Among 16 magnesium vacancies, one is sought whose defect formation energy equals 8.307 eV to within 0.300 eV. Calculations with PBEsol in VASP 6.6.1 are made for a single candidate at a time.

Earlier calculations give the following values of outward shift of the neighbours for the candidates.

```json
[
  {"candidate": "Mg5ZnO6", "crystal structure": "Cmmm", "defect": "Mg vacancy (site 1 of 3), cell of 23 atoms", "mean outward shift of neighbours (Å)": 0.124},
  {"candidate": "Mg3Cu5", "crystal structure": "C222", "defect": "Mg vacancy (next to 10 Cu and 2 Mg), cell of 31 atoms", "mean outward shift of neighbours (Å)": -0.102},
  {"candidate": "MgSnO3", "crystal structure": "R-3", "defect": "Mg vacancy, cell of 39 atoms", "mean outward shift of neighbours (Å)": 0.134},
  {"candidate": "MgAl2O4", "crystal structure": "Imma", "defect": "Mg vacancy, cell of 27 atoms", "mean outward shift of neighbours (Å)": 0.075},
  {"candidate": "Mg6SO5", "crystal structure": "P2/m", "defect": "Mg vacancy (site 2 of 4), cell of 23 atoms", "mean outward shift of neighbours (Å)": 0.050},
  {"candidate": "Mg3B2O6", "crystal structure": "Pnnm", "defect": "Mg vacancy (site 1 of 2), cell of 43 atoms", "mean outward shift of neighbours (Å)": 0.130},
  {"candidate": "CaMgC2O6", "crystal structure": "R-3", "defect": "Mg vacancy, cell of 39 atoms", "mean outward shift of neighbours (Å)": 0.165},
  {"candidate": "Ca2Mg4Bi3As", "crystal structure": "P3m1", "defect": "Mg vacancy (site 1 of 4), cell of 29 atoms", "mean outward shift of neighbours (Å)": -0.140},
  {"candidate": "MgZnSe2", "crystal structure": "P3m1", "defect": "Mg vacancy, cell of 35 atoms", "mean outward shift of neighbours (Å)": -0.214},
  {"candidate": "LuMg6Sc", "crystal structure": "P-6m2", "defect": "Mg vacancy (site 2 of 2), cell of 23 atoms", "mean outward shift of neighbours (Å)": -0.008},
  {"candidate": "Mg2Ti3O8", "crystal structure": "P6_3mc", "defect": "Mg vacancy (4-fold site), cell of 25 atoms", "mean outward shift of neighbours (Å)": 0.154},
  {"candidate": "Mg3ZnSe4", "crystal structure": "R-3m", "defect": "Mg vacancy (site 1 of 2), cell of 31 atoms", "mean outward shift of neighbours (Å)": 0.031},
  {"candidate": "Mg2SnO4", "crystal structure": "spinel", "defect": "Mg vacancy, cell of 27 atoms", "mean outward shift of neighbours (Å)": 0.164},
  {"candidate": "Mg3Pb2As2O2", "crystal structure": "I4/mmm", "defect": "Mg vacancy (4-fold site), cell of 35 atoms", "mean outward shift of neighbours (Å)": 0.125},
  {"candidate": "MgZnO2", "crystal structure": "I-42d", "defect": "Mg vacancy, +0.75% biaxial strain in the (001) plane, cell of 31 atoms", "mean outward shift of neighbours (Å)": 0.251},
  {"candidate": "Mg5TeS4", "crystal structure": "R-3m", "defect": "Mg vacancy (site 2 of 3), cell of 29 atoms", "mean outward shift of neighbours (Å)": 0.084}
]
```

Earlier results for magnesium vacancies show that those with a larger outward shift of the neighbours mostly have a higher defect formation energy, and this guides the choice of candidates.

The search starts with the Mg vacancy in Mg6SO5, which gives 5.817 eV.

This is too low, so a crystal with a larger outward shift of the neighbours comes next: the Mg vacancy in Mg2Ti3O8, whose outward shift of the neighbours is 0.154 Å. It gives 8.409 eV.

The result is within tolerance of the target, which identifies this as the crystal sought.